## Tuning the mean nearest-neighbour distance of ThGeO4 (I4_1/amd) through the strain along [100] under uniaxial stress

Calculations with r2SCAN+rVV10 in the unnamed plane-wave code are used to find the strain along [100] under uniaxial stress at which ThGeO4 (I4_1/amd) has a mean nearest-neighbour distance of 1.8427 Å, to within 0.0008 Å. The choice is limited to -3, -2, -1 and 0 %, because runs were possible only at these settings.

The search begins at -1 %, and the result there is 1.8480 Å.

Up to this point the value was too high. It is known that stretching a crystal usually moves its atoms apart, so the search moved to -2 % and obtained 1.8426 Å. The difference from the target is within the tolerance, and the search was complete after two runs.